### Looking through point defects in crystals that contain zirconium for the right defect formation energy

We have 11 point defects in crystals that contain zirconium and want one whose defect formation energy is 7.959 eV, give or take 0.600 eV. The defect formation energy is calculated with UPET at the PET-OMat-S level, one crystal at a time.

From earlier calculations we already know the maximum shift of a host atom of each candidate:

```
candidate    crystal structure                                                                                        defect  max. shift of a host atom (Å)
Zr4HfC2N3                  R3m                                                    Zr vacancy (site 2 of 4), cell of 29 atoms                           0.14
Zr2PtIr3Si4              P-4m2                                             Pt-on-Ir antisite (5-fold site), cell of 30 atoms                           0.03
ZrO2                  P4_2/nmc                                                                  Zr vacancy, cell of 23 atoms                           0.20
ZrNCl                        –                                                           Zr vacancy, sheet, cell of 23 atoms                           0.13
ZrWBC                      R3m                                                              W interstitial, cell of 29 atoms                           1.79
ZrSi                      Cmcm                                                             Zr interstitial, cell of 25 atoms                           2.06
ZrHfN2                  P4/mmm  N vacancy (next to 4 Hf and 2 Zr), −0.8% biaxial strain in the (001) plane, cell of 31 atoms                           0.02
Zr3Te2S                    R32                                                             Zr interstitial, cell of 25 atoms                           1.33
ZrHf3O8                   P2/m                                                    Hf vacancy (site 1 of 2), cell of 23 atoms                           0.49
ZrWN2                    P-6m2                                                                  Zr vacancy, cell of 31 atoms                           0.19
MgZrInC                  P-6m2                                   Mg-on-In antisite (next to 6 In and 6 Zr), cell of 32 atoms                           0.04
```

In earlier results for point defects in crystals that contain zirconium, the maximum shift of a host atom and the defect formation energy mostly rise together, with a larger maximum shift of a host atom going with a higher defect formation energy. This tells us which candidate to pick.

1. The first candidate is the Pt-on-Ir antisite in Zr2PtIr3Si4. Its defect formation energy comes out as −0.091 eV.
2. That falls short of the target, so we choose a candidate with a larger maximum shift of a host atom, namely the Zr interstitial in Zr3Te2S at 1.33 Å. The calculation gives 3.547 eV.
3. That is too low, so we pick a crystal with a larger maximum shift of a host atom: the W interstitial in ZrWBC, whose maximum shift of a host atom is 1.79 Å. It gives 7.839 eV.

That falls within the tolerance, so the search among the crystals is complete.